The task is to find, among 16 antimony vacancies, one whose defect formation energy is 1.347 eV to within 0.040 eV. Each candidate is calculated in turn with rev-vdW-DF2 in VASP. For each candidate, the maximum shift of a host atom is known from previous calculations. We list these values first.

```
candidate    crystal structure                                                defect  max. shift of a host atom (Å)
GeSb2S4                    R3m            Sb vacancy (site 2 of 2), cell of 27 atoms                            0.4
BSbN2                    P-3m1                          Sb vacancy, cell of 31 atoms                            0.2
SbS                      P-3m1            Sb vacancy (site 1 of 3), cell of 35 atoms                            0.3
GeBiSb3Te7                P3m1            Sb vacancy (site 3 of 3), cell of 35 atoms                            0.2
Sb2TeSe2                   R3m           Sb vacancy (next to 6 Se), cell of 34 atoms                            0.1
SnBiSbTe4                  R3m                          Sb vacancy, cell of 27 atoms                            0.2
BiSbTe2S                    Cm            Sb vacancy (6-fold site), cell of 29 atoms                            0.2
Sb2Te2Se                   P-1  Sb vacancy (next to 2 Se and 4 Te), cell of 29 atoms                            0.2
ScGe2SbTe5                P3m1                          Sb vacancy, cell of 35 atoms                            0.2
GeSb2Te2Se2                R3m           Sb vacancy (next to 6 Se), cell of 27 atoms                            0.4
GeBi2Sb2Te7               P3m1            Sb vacancy (site 1 of 2), cell of 35 atoms                            0.2
GeSb2Se4                   R3m            Sb vacancy (site 2 of 2), cell of 27 atoms                            0.4
GeSb2Te3Se                 R3m            Sb vacancy (site 1 of 2), cell of 27 atoms                            0.2
BiSb3Te3Se3                R3m            Sb vacancy (site 2 of 3), cell of 29 atoms                            0.2
GeSb2Te4                   R3m            Sb vacancy (site 2 of 2), cell of 27 atoms                            0.4
Sb6Te7Se2                 C2/m            Sb vacancy (site 2 of 2), cell of 29 atoms                            0.2
```

We can use what is known about antimony vacancies. In earlier results, those with a larger maximum shift of a host atom mostly had a lower defect formation energy, and we choose the next candidate accordingly.

The first candidate is the Sb vacancy in SbS, and its defect formation energy comes out as 1.181 eV. Since we are below the target, we move to a smaller maximum shift of a host atom. The candidate is the Sb vacancy in BSbN2 (0.2 Å), and it gives 1.361 eV. This result agrees with 1.347 eV within the tolerance, and the search ends with this crystal after two runs.